Which biaxial strain in the (001) plane gives LiInIr4O8 (F-43m) a strain normal to the plane of -2.0 %? The tolerance is 0.3 %. Runs with PBE in VASP settle this. The permitted settings are -2, -1, +1 and +2 %. Runs at other settings are not possible.

A first calculation at +1 % yields -1.2 %.

The value so far is too high. It is known that a crystal that is stretched in a plane usually gets thinner across it. The next setting is chosen on the side this points to. That setting is +2 %. It gives -2.5 %.

Between +1 % and +2 % there is no further setting. Their results enclose the target of -2.0 %. Each misses the tolerance. The best available result is -2.5 %, from +2 %. Interpolating linearly gives about +1.6 % for the target.